Finding the share of Mo replaced by Nb that gives MoB2 (P6/mmm) the lattice parameter a we want

So, for MoB2 (P6/mmm): which share of Mo replaced by Nb brings its lattice parameter a to 3.036 Å, to within 0.001 Å? We'll work it out with PET-OMat-S, using UPET. The runs are limited to 0, 5.56, 12.5 and 25 %, with nothing in between.

We start at 12.5 % and get 3.038 Å. We're over the target. To see which way things go, we try 25 %, and that gives 3.050 Å. We moved away from the target there, so next we go to 0 %, on the opposite side, which gives 3.028 Å. The target lies between the results at 0 % and 12.5 %, so we try 5.56 %, which sits between them. It gives 3.033 Å. We end up between 5.56 % and 12.5 %, two adjacent settings whose results straddle 3.036 Å. Neither is close enough. If we pick the nearer, that's 12.5 % at 3.038 Å, and a straight line between the two results crosses the target at around 9.7 %.